Runs with PBEsol in Quantum ESPRESSO determine the share of N replaced by P at which AlN (zinc blende) has a lattice parameter a of 5.17 Å, within 0.05 Å. Only the settings 0, 25, 50, 75 and 100 % are available for this search.

At 50 %, the first calculation gives 4.91 Å.

The result lies below the target. A second run at 75 % shows the direction and gives 5.18 Å. The value falls within the tolerance of the target, which ends the search.